**Finding the strain along [001] under uniaxial stress that gives InS (I4/mcm) the wanted mean nearest-neighbour distance**

We want to find the strain along [001] under uniaxial stress at which InS (I4/mcm) has a mean nearest-neighbour distance of 2.737 Å, give or take 0.001 Å. To find it, we run PBE in VASP 6.6.1. The set of possible runs is limited to -0.75, 0, +0.75 and +1.5 %.

Starting at 0 %, the result is 2.720 Å. The value so far is too low. We know that stretching a crystal usually moves its atoms apart, so the next setting should lie on the side that corrects this. That points to +0.75 %, which gives 2.729 Å.

If we draw a straight line through the last two runs, it reaches the target at about +1.42 %. The nearest setting we can use is +1.5 %, and that gives 2.737 Å. Since this is within the tolerance of the target value, there is no need for another run.